**Screening carbon-doped crystals that contain nitrogen for maximum gap near the Fermi level**

Among 9 carbon-doped crystals that contain nitrogen, one with a maximum gap near the Fermi level of 1.26 eV, to within 0.07 eV, is sought. Each candidate is calculated in turn with PBEsol in VASP. Earlier calculations give the distance to the site's neighbours for every candidate, as listed below.

| candidate | crystal structure | defect | mean distance to neighbours (Å) |
|---|---|---|---|
| Al2Ga3InN6 | P3m1 | C-doped, cell of 36 atoms | 2.01 |
| YSc2InN4 | I4/mmm | C-doped, cell of 32 atoms | 2.33 |
| Ga4As2PN | I-4 | C-doped, cell of 32 atoms | 1.99 |
| TiSi5N8 | Pm | C-doped, cell of 28 atoms | 1.86 |
| YGa4InN6 | P3m1 | C-doped, cell of 36 atoms | 2.05 |
| Li4NF | I4_1/a | C-doped, cell of 48 atoms | 2.14 |
| Al5GaN6 | P3m1 | C-doped, cell of 48 atoms | 1.95 |
| Si5GeN8 | I-4 | C-doped, cell of 28 atoms | 1.84 |
| GaN | wurtzite | C-doped, cell of 36 atoms | 1.95 |

Earlier data on carbon-doped crystals that contain nitrogen show that the maximum gap near the Fermi level is mostly smaller where the distance to the site's neighbours is larger. This holds for carbon-doped crystals that contain nitrogen and directs the search. C-doped GaN comes first and gives a maximum gap near the Fermi level of 1.77 eV. Too high, so the search moves to a larger distance to the site's neighbours. C-doped YGa4InN6, with 2.05 Å, gives 1.03 eV. A straight line through the last two results puts the target at a distance to the site's neighbours of about 2.02 Å. C-doped Al2Ga3InN6 comes nearest among those left, at 2.01 Å, and gives 1.24 eV. This is the crystal that was looked for, and the search ends.